# Tuning the strain along the line at right angles to a shortest lattice vector under uniaxial stress to reach a chosen band gap in WSeS (single layer)

Here is the question. At which strain along the line at right angles to a shortest lattice vector under uniaxial stress does the band gap of WSeS (single layer) reach 1.624 eV, within 0.007 eV? We answer it with PBEsol calculations in GPAW 26.7.0. The catch is that runs exist for 0, +1, +2 and +3 % and for nothing in between.

The first run is at 0 %. It gives 1.704 eV. With the extreme setting yielding an excessive value in the first run, the remaining candidates all lie on a single side. The subsequent calculation at +1 % returns 1.669 eV.

From a straight line through the last two runs, the target sits at roughly +2.3 %. Running at +2 %, the closest option, gives 1.622 eV. This meets the target 1.624 eV within the tolerance. No more runs are needed.